Dependence of the product of resistivity and mean free path of MgAg (CsCl type) on pressure

The pressure at which MgAg (CsCl type) has a product of resistivity and mean free path of 8.939 ×10⁻¹⁶ Ω m² (tolerance 0.030 ×10⁻¹⁶ Ω m²) is determined from a series of PBEsol calculations with VASP 6.6.1. Calculations are available only at 0, 4, 8 and 12 GPa.

At 12 GPa, the calculation yields 8.533 ×10⁻¹⁶ Ω m². Run 1 was placed at a boundary setting and returned a value below the target. All remaining candidates lie on one side of it. The next run, at 8 GPa, returned 8.769 ×10⁻¹⁶ Ω m².

A straight line through the last two results puts the target near 5.1 GPa. At 4 GPa, the nearest setting available, the value is 8.935 ×10⁻¹⁶ Ω m². This meets the target within the tolerance. No further runs were made.